To find at which biaxial strain in the (001) plane the density of Ni2SiGe (P2_1/m) comes to 7.16 g/cm³, within 0.01 g/cm³, we ran calculations with MACE-MPA-0 in MACE 0.3.16. Calculations can be run only at the following settings: -2.4, -1.2, 0, +1.2 and +2.4 %.

We start at 0 %, which gives 7.02 g/cm³.

So far the result is too low. It is known that stretching a crystal usually lowers its density, and this points to −2.4 % as the next setting. That run gives 7.16 g/cm³. With this result inside the tolerance, the search for 7.16 g/cm³ is complete after two runs.